Goal: find the biaxial strain in the (001) plane at which the in-plane stress of ZnO (zinc blende) reaches 1.189 GPa, within 0.100 GPa. We run PBEsol calculations in SIESTA. We can run the calculations only at -2, -1, +1 and +2 %.

At -1 % the calculation returns -0.659 GPa. So far the value is too low, and more stretching needs more tensile stress. This points to +1 % as the next setting. It gives 0.891 GPa. Still short of the target after a step in the right direction. A run further on, at +2 %, gives 1.223 GPa. The result falls within the tolerance, and the search ends. We interpolate between runs and find that exactly 1.189 GPa corresponds to about +1.90 %.